# Search among crystals of space group Imma for a set band gap

The task is to find a band gap of 4.1 eV, within 0.2 eV, among 10 crystals of space group Imma. Candidates are calculated one at a time using SCAN in VASP. The crystal structures had been relaxed with PBE before these calculations.

The following table gives the known mean atomic mass for all candidates.

```json
[
  {"candidate": "ZrFePd", "mean atomic mass (u)": 84},
  {"candidate": "GeSnO2", "mean atomic mass (u)": 56},
  {"candidate": "SrZrO3", "mean atomic mass (u)": 45},
  {"candidate": "Hf2TaNbC4", "mean atomic mass (u)": 85},
  {"candidate": "Ag2BrCl", "mean atomic mass (u)": 83},
  {"candidate": "HfSnS4", "mean atomic mass (u)": 71},
  {"candidate": "AlInCdO4", "mean atomic mass (u)": 45},
  {"candidate": "ScFePd", "mean atomic mass (u)": 69},
  {"candidate": "W2Si3Ge", "mean atomic mass (u)": 87},
  {"candidate": "SrHfO3", "mean atomic mass (u)": 63}
]
```

The choice is guided by earlier results for crystals of space group Imma: where the mean atomic mass is higher, the band gap is mostly smaller.

1. The calculation for GeSnO2, the first candidate, yields a band gap of 1.0 eV.
2. This is too low, so the next candidate has a lower mean atomic mass: SrZrO3, with 45 u. It gives 4.1 eV.

The result is close enough to 4.1 eV, and this crystal completes the search.